### Longitudinal speed of sound across crystals of three elements and choice of a crystal with the wanted value

Which of 11 crystals of three elements has a longitudinal speed of sound of 3.40 km/s, within 0.10 km/s? To answer this, the longitudinal speed of sound was calculated for one candidate at a time with MACE-MPA-0 in MACE. Listed below is the mean nearest-neighbour distance for each candidate, as known from earlier calculations.

| candidate | structure | mean nearest-neighbour distance (Å) |
|---|---|---|
| ScAlO3 | P3m1 | 1.893 |
| Ca4CdO5 | Immm | 2.397 |
| Pb5Se4S | I4/mmm | 3.062 |
| CeAsO4 | I4_1/a | 1.858 |
| In6As5P | Cm | 2.646 |
| Na5InGe2 | P2_1/m | 2.900 |
| Al8CoCu3 | C2 | 2.482 |
| Al8Cu3Ag | C222 | 2.563 |
| CaTiO3 | cubic perovskite | 2.105 |
| TaW2B6 | R-3m | 1.962 |
| In4As3P | Pm | 2.631 |

Earlier results for crystals of three elements show that those with a larger mean nearest-neighbour distance mostly have a lower longitudinal speed of sound. This trend guided the choice of candidates.

The first candidate is Al8CoCu3, with a calculated longitudinal speed of sound of 6.09 km/s.

Too high. A crystal with a larger mean nearest-neighbour distance is chosen, Pb5Se4S (3.062 Å), and gives 3.09 km/s.

Next, Na5InGe2 is chosen, since its mean nearest-neighbour distance of 2.900 Å lies nearest to 3.002 Å, where a straight line through the last two results meets the target. It gives 3.41 km/s.

This matches 3.40 km/s within the tolerance, and the search ends with this crystal.